### Biaxial strain in the (110) plane needed for a chosen minimum direct gap in MgF2 (rutile)

This search finds the biaxial strain in the (110) plane for which the minimum direct gap of MgF2 (rutile) equals 6.484 eV within 0.020 eV. Calculations: LDA, CP2K 2026.2. The available settings are 0, +1, +2 and +3 %. No other settings can be run.

Starting at 0 % yields 6.732 eV. After a first run at the end of the range that came out too high, only one direction is left. +2 % gives 6.486 eV. This meets the target: +2 % gives 6.486 eV. The search took two runs.